Among 8 films that contain indium, one with an ionisation energy of 6.03 eV ± 0.07 eV is to be found. HSE06@PBE calculations in GPAW 26.7.0 are made for one candidate at a time. The crystal structures had been relaxed with PBEsol before these calculations. The band gap of each candidate, known from earlier calculations, is listed in the table below.

```json
[
  {"candidate": "YGa2InN4(010)", "crystal structure": "–", "film": "12 Å, Y at the surface", "band gap (eV)": 1.656},
  {"candidate": "AlGa2In2P5(010)", "crystal structure": "Cm", "film": "4.0 Å", "band gap (eV)": 2.634},
  {"candidate": "AlIn2N3(100)", "crystal structure": "Cmc2_1", "film": "10.2 Å", "band gap (eV)": 1.929},
  {"candidate": "AlGa3In2As6(10-10)", "crystal structure": "P31m", "film": "12.3 Å", "band gap (eV)": 1.635},
  {"candidate": "InBAsP(100)", "crystal structure": "Pmn2_1", "film": "5.5 Å", "band gap (eV)": 0.876},
  {"candidate": "GaInP2(110)", "crystal structure": "I-42d", "film": "6.0 Å", "band gap (eV)": 1.173},
  {"candidate": "AlGa2InS6(010)", "crystal structure": "Cm", "film": "3.7 Å", "band gap (eV)": 2.465},
  {"candidate": "NaInI2(010)", "crystal structure": "–", "film": "12 Å, Na at the surface", "band gap (eV)": 1.850}
]
```

The candidates were chosen with the help of a trend seen in earlier results for films that contain indium: where the band gap is larger, the ionisation energy is mostly higher as well.

The search is started with AlGa2InS6(010). Its ionisation energy is found to be 6.39 eV.

The value lies above the target, and a candidate with a smaller band gap is taken: AlIn2N3(100) (1.929 eV), which gives 6.04 eV.

This crystal is therefore the one that was sought, and the search ends after two runs.